The task is to find the biaxial strain in the (0001) plane at which GaMo2C (P6_3/mmc) has a volume per atom of 12.913 Å³, within 0.030 Å³, using PET-OMAD-S in UPET 0.3.1. Calculations are available only at the following settings: -2.4, -1.2, 0, +1.2 and +2.4 %.

At 0 %, the first run yields 13.015 Å³.

The result is too high, and because stretching a crystal usually gives it more volume, the next setting is -1.2 %. It yields 12.894 Å³. With this value inside the tolerance, the search is complete after two runs.